For MgIBr (P3m1), the strain along [11-20] under uniaxial stress is sought at which the volume per atom comes to 29.754 Å³ (within 0.020 Å³). Calculations with PBE+D3(BJ) in VASP were used for this. The available settings are limited to -1.6, -0.8, 0, +0.8 and +1.6 %.

Starting at 0 %, the result is 29.891 Å³. The value so far is too high. Since stretching a crystal usually gives it more volume, the next run uses −1.6 %, which gives 29.634 Å³. A straight line through the last two runs reaches the target at about −0.85 %. The nearest available setting is −0.8 %, which gives 29.764 Å³. This meets the target: at −0.8 %, 29.764 Å³ is obtained, after three runs in total.